We sought the strain along [100] under uniaxial stress at which the density of BaZr2PbO6 (P4/mmm) reaches 6.880 g/cm³, within 0.008 g/cm³, using PBE calculations in SIESTA. Only the settings -2, -1, 0, +1 and +2 % are accessible in the present set of runs.

Starting from 0 %, we obtain 6.914 g/cm³. At this stage the result was too high. It is known that stretching a crystal usually lowers its density, so +1 % was chosen next, giving 6.877 g/cm³. This lies within the tolerance, and the search for 6.880 g/cm³ ended after two runs. Exactly 6.880 g/cm³ would follow at approximately +0.92 %, as interpolated between the runs.